Here we search 12 crystals that contain oxygen for one with an energy of the first bright exciton of 4.3 eV, accepting a deviation of 0.1 eV. The calculations, made one candidate at a time, use HSE06+BSE in VASP 6.6.1. All structures had been relaxed beforehand, using r2SCAN.

Before we begin, we collect the known values of mean atomic mass for all candidates in a table.

| candidate | mean atomic mass (u) |
|---|---|
| ZrHfO4 (P-4m2) | 55.62 |
| CsAlC2O6 (R-3) | 27.99 |
| CO2 (P4_12_12) | 14.67 |
| VInO4 (Cmcm) | 38.29 |
| NaIO3 (P6_3) | 39.58 |
| Ba2CuO2F (R-3m) | 64.87 |
| TiO2 (Pbcn) | 26.62 |
| MgO (rock salt) | 20.15 |
| BaHfSb2O8 (P-3m1) | 57.28 |
| ZrO2 (Pbcn) | 41.07 |
| MgO2 (Pa-3) | 18.77 |
| NaNbO3 (R-3) | 32.78 |

For crystals that contain oxygen, earlier results suggest a simple rule: where the mean atomic mass is higher, the energy of the first bright exciton is mostly lower. We let this rule guide the search. The first candidate is ZrHfO4, with a calculated energy of the first bright exciton of 5.4 eV. We are above the target, so we look for a higher mean atomic mass. The choice falls on Ba2CuO2F, with 64.87 u, which gives 2.7 eV. From a straight line through the last two results we estimate a mean atomic mass of about 59.39 u. The best match among the remaining crystals is BaHfSb2O8 (57.28 u), for which we find 3.0 eV. After three runs, the search can be brought to a close. The results so far, read together with the guiding rule, place the mean atomic mass of the wanted crystal between 55.62 u and 57.28 u. None of the candidates not yet tried lies in this interval. The nearest value obtained was that of ZrHfO4, at 5.4 eV.